Here we want to know what biaxial strain in the (001) plane brings the maximum zone-centre phonon frequency without LO shift of Sr2MgWO6 (I4/m) to 818.1 cm⁻¹, within a tolerance of 0.8 cm⁻¹. Each step is a calculation with PET-OMat-S using UPET. For this question, the allowed settings are -1, 0, +1 and +2 %. A run at any other setting is not possible.

Starting at +2 %, the result is 802.5 cm⁻¹. At this point the search has one direction open: the first run used an end setting and its value was too low. So 0 % is next, and it gives 811.0 cm⁻¹. A straight line through the last two runs reaches the target at about −1.7 %. The nearest available setting is −1 %, which gives 818.3 cm⁻¹. Since this lies within the tolerance, no further runs are needed.

For reference, here are all the runs from this walkthrough, listed in the order they were carried out.

| strain (%) | max. phonon at Γ, no LO shift (cm⁻¹) |
|---|---|
| 2 | 802.5 |
| 0 | 811.0 |
| −1 | 818.3 |